Finding the strain along [100] under uniaxial stress that gives WMoN2 (Pmm2) a chosen uniaxial stress

For WMoN2 (Pmm2), the uniaxial stress is to reach 7.972 GPa, within 0.800 GPa. The strain along [100] under uniaxial stress needed for this is found with PBE calculations in VASP 6.6.1. Values can be obtained at -1.5, -0.75, +0.75 and +1.5 %, but not in between.

The first run, at -1.5 %, gives -8.369 GPa. The result so far is too low. Since more stretching needs more tensile stress, the next setting is +0.75 %. It gives 3.840 GPa. A straight line through the last two points crosses the target at about +1.51 %. The run at +1.5 %, the nearest setting, gives 7.440 GPa. This meets the target of 7.972 GPa within the tolerance. The search is complete.